This search goes through 10 crystals of four elements looking for an effective electron mass of 0.238 mₑ within 0.020 mₑ. The effective electron mass of each candidate comes from a separate LDA calculation in Quantum ESPRESSO 7.5. We started from structures that had been relaxed with PBEsol. The table below lists the band gap of each candidate, taken from earlier calculations.

```
candidate,structure,band gap (eV)
MgZn6HgS8,P3m1,1.0
MgZnTl2H6,Fm-3m,0.6
LaYAl2O6,I-42m,3.6
ZrSi4GeN8,Pm,2.5
LaCN2Cl,P2_1/m,3.3
ScAl2InO6,P-3m1,2.9
BaSrZr2O6,Pmm2,3.2
YAl4InN6,Cm,2.2
Cs2YAgCl6,Fm-3m,3.5
YScGaN3,Imm2,0.8
```

For crystals of four elements, earlier calculations suggest that band gap and effective electron mass tend to rise together. The choice of the next candidate follows this trend.

We start with LaCN2Cl, which gives 1.953 mₑ. That is too high, so we move to a crystal with a smaller band gap: MgZnTl2H6, at 0.6 eV. It gives 0.241 mₑ. MgZnTl2H6 comes out at 0.241 mₑ, close enough to 0.238 mₑ. That completes the search in two runs.